Adjusting the share of O replaced by S to set the volume per atom of CaO (rock salt)

The question was at which share of O replaced by S the volume per atom of CaO (rock salt) would reach 18.58 Å³, within 0.40 Å³. Calculations with PBEsol in Quantum ESPRESSO 7.5 were used to answer it. No settings other than 0, 25, 50, 75 and 100 % could be used for the runs.

At 100 %, the first calculation yielded 22.32 Å³. The first run used the extreme setting at one end of the available range, and its value was already too high. Only settings on one side of it could therefore bring the value down, and the next run used 50 %, which gave 18.43 Å³. This result met the target of 18.58 Å³ within the tolerance, which ended the search after two runs. Exactly 18.58 Å³ would have required a setting of about 51.9 %, as interpolated between the runs.